Strain along [11-20] under uniaxial stress required for a target band gap of AlGa2SbAs2 (P3m1)

The strain along [11-20] under uniaxial stress is sought at which AlGa2SbAs2 (P3m1) has a band gap of 0.20 eV within 0.01 eV. Each run is an r2SCAN calculation in the unnamed code. Runs can be performed at 0, +0.5, +1 and +1.5 % and at no other setting.

At 0 %, the first result is 0.27 eV. Since the first run, at an extreme setting, came out too high, only the settings on one side remain. Setting +1 % follows and gives 0.20 eV. This meets the target within the tolerance, and no further runs are needed.